We determine the biaxial strain in the (100) plane at which the density of SiO2 (rutile) reaches 4.06 g/cm³ within 0.01 g/cm³, using SevenNet-l3i5 calculations in SevenNet. Runs are available at -2, -1, 0, +1 and +2 % and at no intermediate values.

Initially, at -2 %, the value is 4.23 g/cm³. Physical reasoning sets the next step: stretching a crystal usually lowers its density. As the value is too high, the search continues at -1 % and obtains 4.18 g/cm³.

A straight line through the last two runs reaches the target near +1.4 %. The nearest available setting, +1 %, gives 4.09 g/cm³. Linear estimation from the last two points suggests about +1.7 %, so +2 % is run next, yielding 4.04 g/cm³. Although the target of 4.06 g/cm³ falls between the results for +1 % and +2 %, neither neighbouring setting is within the tolerance. The nearest result, 4.04 g/cm³, comes from +2 %. Interpolating linearly gives an estimate of about +1.6 %.